For ZnTe (zinc blende), what thickness of a film with (110) faces gives a mean nearest-neighbour distance of 2.616 Å within 0.001 Å? Calculations with PET-MAD-S 1.6, done in UPET 0.3.1, will tell us. The calculations can only be run at the following settings: 6.4, 10.7, 15 and 19.3 Å.

At 10.7 Å, the starting point, the calculation yields 2.608 Å. The value is below the target. With only one point we cannot yet say in which direction to move, so we try 6.4 Å next and get 2.598 Å. The change went in the wrong direction, so the next run is at 15 Å, on the opposite side, giving 2.616 Å. This result meets the target within the tolerance, so we stopped the search at this point.